We seek the pressure that brings the density of B2TeS2 (I4_1md) to 4.415 g/cm³. The tolerance is 0.010 g/cm³. Calculations use PET-OMat-S in UPET. Calculations are available only at 0, 1.5, 3 and 4.5 GPa.

A first run at 0 GPa yields 4.154 g/cm³. Because pressure raises the density, a result that is too low points to 1.5 GPa. That setting gives 4.238 g/cm³. A straight line through the last two points meets the target near 4.7 GPa. We take 4.5 GPa, the nearest setting, which gives 4.419 g/cm³. This value is close enough to 4.415 g/cm³. The search is complete after three runs.